This section describes a search among 12 films that contain sulfur for an electron affinity of 3.499 eV (tolerance 0.080 eV). Candidates were calculated sequentially with HSE06 in VASP.

For reference, the values of band gap obtained in earlier calculations are summarised below for all candidates.

| candidate | crystal structure | film | band gap (eV) |
|---|---|---|---|
| AlAgHg2S4(100) | I-42m | 14.4 Å | 2.043 |
| Zn3HgS4(11-20) | P3m1 | 9.6 Å | 2.679 |
| Sc2TeS2(010) | Immm | 12.6 Å | 1.928 |
| SrAlGaS4(100) | P4/nbm | 11.0 Å | 3.971 |
| In2S3(11-20) | R-3c | 9.9 Å | 1.533 |
| K2S3(100) | Cmc2_1 | 14.3 Å | 2.512 |
| Cd3Hg2SeS4(100) | I-4m2 | 8.3 Å | 1.824 |
| AgSbS(100) | Pnma | 18.5 Å | 0.952 |
| Ga4CdSb4S(11-20) | R3m | 4.3 Å | 1.812 |
| Sr2ZnCu2S2O2(100) | I4/mmm | 7.9 Å | 1.880 |
| RhSbS(001) | P2_13 | 9.0 Å | 0.643 |
| BaTiS4(001) | C2/c | 13.9 Å | 2.318 |

Among films that contain sulfur, a larger band gap has in earlier results mostly gone with a smaller electron affinity. The selection of candidates was guided accordingly.

We began with AgSbS(100), obtaining an electron affinity of 4.192 eV.

As the result exceeds the target, we turned to Ga4CdSb4S(11-20), whose band gap is larger (1.812 eV). The calculated value is 3.530 eV.

This is the crystal sought, identified after two runs.